There are 9 crystals that contain cobalt to choose from. The aim is a mean nearest-neighbour distance of 2.60 Å, within 0.01 Å. Candidates are calculated one after the other with r2SCAN in GPAW.

We know the mean atomic mass of each candidate in advance. The table shows these values.

| candidate | structure | mean atomic mass (u) |
|---|---|---|
| NbCo2Ag | Heusler | 79.66 |
| CoPt | P4/mmm | 127.01 |
| Ga4CoIr3 | Im-3m | 114.31 |
| Al4CoCu | C2/m | 38.40 |
| NbCo6Si2Ge4 | P-6m2 | 61.01 |
| TiAlCoCu | Pmm2 | 49.33 |
| Co2NiRuSi8 | Cm | 41.86 |
| FeCoPdPt | Pmmm | 104.07 |
| NbCoRu2 | P4/mmm | 88.49 |

Earlier results for crystals that contain cobalt help here. In them, mean atomic mass and mean nearest-neighbour distance mostly increase together. The choice of candidate follows from this.

The search begins with Co2NiRuSi8, which gives 2.32 Å. This is below the target. A higher mean atomic mass should help. Ga4CoIr3 has a mean atomic mass of 114.31 u, and its result is 2.60 Å. This crystal meets the target within the tolerance. No further candidates are needed.